This exercise looks for a minimum direct gap of 4.808 eV, within 0.200 eV, among 16 crystals of three elements. Candidates are run one after the other with mBJ in VASP. The crystal structures were relaxed with PBE before these calculations. For guidance we use the mean atomic mass, which is known for all candidates:

```
candidate                  mean atomic mass (u)
LuAlO3 (I4/mcm)                            50.0
HfPbO3 (cubic perovskite)                  86.7
CaZn3Se4 (Amm2)                            69.0
Ga3SbAs2 (P3m1)                            80.1
GaAlN2 (P-4m2)                             31.2
YAgO2 (R-3m)                               57.2
Si2GeN4 (Cc)                               26.4
Sr4Sb2O (I4/mmm)                           87.1
Pb4Te3Se (R-3m)                           161.3
Si5GeN8 (I-4)                              23.2
CuBiO2 (P3m1)                              76.1
ZrTiS4 (Cmmm)                              44.6
Sc2GaN3 (P-3m1)                            33.6
SrTiO3 (P4mm)                              36.7
HfSnO4 (P2/c)                              60.2
MgTiO3 (Pnma)                              24.0
```

The search is guided by earlier results for crystals of three elements: where the mean atomic mass is higher, the minimum direct gap is mostly smaller.

The first candidate is GaAlN2. Its minimum direct gap comes out as 3.742 eV. Since the value is below the target, the next choice is Si5GeN8, whose mean atomic mass is lower at 23.2 u. The result is 4.909 eV. This crystal meets the target of 4.808 eV, and the search stops here.